Searching among crystals of space group Pmm2 for a target longitudinal speed of sound

To find which of 9 crystals of space group Pmm2 reaches a longitudinal speed of sound of 5.7 km/s within 0.1 km/s, the candidates are calculated one by one with PET-MAD-S 1.6 in UPET. Earlier calculations give the mean nearest-neighbour distance of each candidate, as listed below.

| candidate | mean nearest-neighbour distance (Å) |
|---|---|
| HfTi2TaN4 | 2.1596 |
| Ga4SbAsP2 | 2.4280 |
| Y2ScZn8In | 2.6782 |
| Al3InSb2As2 | 2.5567 |
| Cu6SnPb | 2.5941 |
| CdHgSeS | 2.5888 |
| Hf2WMoSi4 | 2.6188 |
| TiWSiGe | 2.6185 |
| AlGaPN | 2.0660 |

As earlier results for crystals of space group Pmm2 show, those with a larger mean nearest-neighbour distance tend to have a lower longitudinal speed of sound, which serves as a guide in choosing candidates.

First, Y2ScZn8In is calculated, giving a longitudinal speed of sound of 4.4 km/s. Too low a result points to a smaller mean nearest-neighbour distance, and Ga4SbAsP2, at 2.4280 Å, is calculated next, yielding 5.0 km/s. The last two results, joined by a straight line, point to a mean nearest-neighbour distance of about 2.1361 Å. With 2.1596 Å, HfTi2TaN4 comes closest of the remaining candidates. Its result is 6.9 km/s. After three runs, the search ends without a match. Going by the results so far and the rule that guided the search, the wanted crystal should have a mean nearest-neighbour distance between 2.1596 Å and 2.4280 Å, yet none of the untried candidates falls in that range. The closest result was that of Ga4SbAsP2, with 5.0 km/s.